Screening crystals that contain calcium for a given formation energy

The task is to find, among 10 crystals that contain calcium, a crystal whose formation energy is -2.68 eV/atom within 0.10 eV/atom. Calculations with PBE in Quantum ESPRESSO treat one candidate after another.

The candidates and their volumes per atom, as found in earlier calculations, are these:

| candidate | structure | volume per atom (Å³) |
|---|---|---|
| CaPd | CsCl type | 22.051 |
| BaCaO2 | P4/mmm | 18.537 |
| CaGa5 | F-43m | 20.603 |
| Ba3Ca | P6_3/mmc | 57.897 |
| Ca2NbAlO6 | P4/mmm | 11.834 |
| Ca3MgO4 | Pm-3m | 13.119 |
| CaTiN2 | P-6m2 | 13.869 |
| SrCaHf2O6 | I-42m | 13.589 |
| Ca3PbF8 | Cmmm | 14.931 |
| Ca2HfSnO6 | Fm-3m | 13.649 |

Within crystals that contain calcium, earlier results link a larger volume per atom to a higher formation energy in most cases. This points the search to the next candidate.

The first candidate is Ba3Ca, with a formation energy of 0.03 eV/atom.

The last value is too high. A smaller volume per atom points to CaPd, at 22.051 Å³, which gives -0.66 eV/atom.

Since the value exceeds the target, Ca2NbAlO6 follows, with a smaller volume per atom of 11.834 Å³. It yields -2.91 eV/atom.

Based on a straight line through the last two values, the target lies at a volume per atom of approximately 12.878 Å³. The closest candidate not yet calculated is Ca3MgO4, at 13.119 Å³, and its result is -2.78 eV/atom.

This crystal is therefore the one sought, and the search ends after four runs.